Finding the biaxial strain in the (001) plane that gives WMoO6 (P4mm) the wanted mean nearest-neighbour distance

For WMoO6 (P4mm), we search for the biaxial strain in the (001) plane that gives a mean nearest-neighbour distance of 1.787 Å within 0.001 Å, calculating each setting with PBEsol in GPAW 26.7.0. Keep in mind that calculations are available only at -3, -2, -1 and 0 %, so the answer has to be one of these settings.

We start at 0 % and obtain 1.805 Å. So far the result is too high. Recall that stretching a crystal usually moves its atoms apart. Following that, we try −2 % next and obtain 1.787 Å. The result lies within the tolerance, and we are done.